## Search over the strain along [100] under uniaxial stress for a target mean nearest-neighbour distance in GaIn3Se4 (Pm)

Objective: the strain along [100] under uniaxial stress at which GaIn3Se4 (Pm) has a mean nearest-neighbour distance of 2.575 Å, to within 0.001 Å. Method: PBE+D3(BJ) as implemented in VASP 6.6.1. Calculations are available only at the following settings: -3.6, -2.4, -1.2 and 0 %.

The first setting, 0 %, yields 2.589 Å. It is known that stretching a crystal usually moves its atoms apart. As the value so far is too high, the search moves to -2.4 %, which gives 2.580 Å. The linear estimate is -3.7 %. The nearest setting, -3.6 %, is calculated next and gives 2.575 Å. This meets the target of 2.575 Å within tolerance, and the search stops.